Which of 8 ruthenium-doped crystals has a gap between filled and empty levels of 0.413 eV, to within 0.030 eV? The gap between filled and empty levels is calculated for one candidate after another with PBE in VASP.

From earlier calculations, distance to the site's neighbours is already known for each candidate:

```
candidate  crystal structure                      defect  mean distance to neighbours (Å)
GaInP2                  P3m1  Ru-doped, cell of 36 atoms                             2.29
KNbO3                    R3m  Ru-doped, cell of 35 atoms                             1.91
AlIn4P5                  R3m  Ru-doped, cell of 30 atoms                             2.28
K2BiSbO6                  R3  Ru-doped, cell of 40 atoms                             1.95
In3AsP2                 P3m1  Ru-doped, cell of 24 atoms                             2.31
K2TaNbO6                P4mm  Ru-doped, cell of 40 atoms                             1.99
NaLiNb2O6                 R3  Ru-doped, cell of 40 atoms                             1.90
TaAlPb2O6             P4/mmm  Ru-doped, cell of 40 atoms                             1.97
```

Guiding the choice is a rule from earlier results for ruthenium-doped crystals: as distance to the site's neighbours rises, gap between filled and empty levels mostly falls.

1. The first candidate is Ru-doped GaInP2, with a gap between filled and empty levels of 0.000 eV.
2. Too low. Next is Ru-doped K2TaNbO6, whose distance to the site's neighbours of 1.99 Å is smaller, with a result of 0.410 eV.

With this result the crystal that was looked for has been found.